## Searching crystals of four elements for a target effective hole mass

Among 9 crystals of four elements, which one has an effective hole mass of 3.264 mₑ, within 0.070 mₑ? We calculate the effective hole mass one candidate at a time with PBE in Quantum ESPRESSO.

To start with, this is the minimum direct gap of each candidate from earlier calculations:

| candidate | structure | minimum direct gap (eV) |
|---|---|---|
| La2YTaO7 | Cmmm | 3.4 |
| MgTi2CdO6 | R3 | 3.3 |
| Li2NbOF5 | P3_1 | 4.3 |
| TaNbAg2O6 | P4/m | 1.4 |
| Na6IBrO2 | P4/mmm | 1.9 |
| MgZn2Hg3S6 | P3m1 | 0.3 |
| Li5PS4Cl2 | Amm2 | 2.8 |
| AlGaInN3 | Cc | 1.6 |
| NaLiTa2Se6 | R3 | 0.7 |

For crystals of four elements, earlier results show that the minimum direct gap and the effective hole mass mostly rise together, with a larger minimum direct gap going along with a larger effective hole mass, and that guides the search. First up is MgZn2Hg3S6, which gives 0.194 mₑ. Since that is too low, Li2NbOF5, with a larger minimum direct gap of 4.3 eV, is next. Result: 3.276 mₑ. That matches the target of 3.264 mₑ, so this is the crystal the search was after.